To find which of 11 crystals that contain calcium reaches a bulk modulus of 105.65 GPa (within 2.00 GPa), candidates were run one by one with MACE-MPA-0+D3(BJ) in MACE.

From earlier calculations, the mean nearest-neighbour distance of each candidate is:

| candidate | mean nearest-neighbour distance (Å) |
|---|---|
| Ca2MgHg3O6 (C2/m) | 2.0662 |
| CaLiGeHO4 (P2_1) | 1.6375 |
| CaAl2Ga2O7 (P-1) | 1.8214 |
| NaCaIn3P4 (P-43m) | 2.6371 |
| CaMg7Si4 (P-43m) | 2.7256 |
| Ca4TeSe3 (Cm) | 2.8628 |
| Ca2ScNbO6 (Pmm2) | 2.0273 |
| CaPbO3 (R-3) | 2.1845 |
| Ca2TaBiO6 (C2/m) | 2.1002 |
| Ca3GeO (Pm-3m) | 2.5568 |
| CaMgO4 (P2_1/c) | 1.7329 |

Among crystals that contain calcium, a larger mean nearest-neighbour distance has mostly gone with a lower bulk modulus in earlier results, and the search uses this as a guide. A first calculation for NaCaIn3P4 returns 54.26 GPa. The value is below target. A smaller mean nearest-neighbour distance should help, so Ca2ScNbO6 (mean nearest-neighbour distance 2.0273 Å) was run next and gives 105.87 GPa. Target of 105.65 GPa met. This crystal is the one the search was after.